Calculations with PBE+rVV10L in VASP 6.6.1 were used to find at which pressure the lattice parameter a of TaS2 (P6_3/mmc) came to 3.3097 Å, within 0.0030 Å. The calculations could be set up only at the following settings: 0, 1.5, 3 and 6 GPa.

The search began at 0 GPa, which gave 3.3241 Å. The last value was too high. The next setting, 3 GPa, was taken from the side indicated by the fact that pressure usually shortens the lattice parameters, and the run gave 3.2936 Å. A linear estimate from the last two runs put the target at about 1.4 GPa, so the next run was at 1.5 GPa, the closest setting available. It gave 3.3079 Å. The result matched the target of 3.3097 Å within the tolerance, and no further runs were made.